Which of 11 crystals that contain bismuth has a band gap of 0.8 eV, within 0.1 eV? Calculations with r2SCAN in the unnamed code answer this, one candidate at a time. Previous calculations have already established the volume per atom of the candidates, and these values are listed here.

```
candidate	structure	volume per atom (Å³)
ScAlGaBiO6	R3	10.9
Bi2O3	Fdd2	17.8
VBiSe4	Cmcm	31.3
YPtBi	half-Heusler	25.1
BiPO4	Pbcn	12.2
ZrBi	P6_3/mmc	26.8
Th2Sn3Bi3	R-3m	28.6
AuBiF4	Cmmm	19.2
NaHf2BiO6	R3	13.4
EuBi3	P4/mmm	31.2
LaAl2BiO6	P4_2/mcm	10.8
```

Earlier results for crystals that contain bismuth show that those with a larger volume per atom mostly have a smaller band gap. This guides the choice among the candidates. The first candidate is ZrBi, whose band gap comes out as 0.0 eV. The value is below the target, and the next candidate is therefore YPtBi, whose volume per atom of 25.1 Å³ is smaller. Its result is 0.0 eV. Being too low, this points towards a smaller volume per atom. The candidate AuBiF4, with a volume per atom of 19.2 Å³, gives 0.8 eV. This meets the target 0.8 eV within the tolerance, and the search among the crystals concludes after three runs.